At which strain along [1-100] under uniaxial stress does the mean nearest-neighbour distance of Al2PN (R3m) come to 2.026 Å, within 0.001 Å? We answer this with MACE-MPA-0 calculations in MACE 0.3.16. The available settings are limited to -3, -2, -1 and 0 %.

The first run, at -3 %, gives 2.019 Å. It is known that stretching a crystal usually moves its atoms apart. With the value too low, the next setting is -1 %, and it gives 2.026 Å. The result meets the target of 2.026 Å within tolerance, and the search is complete.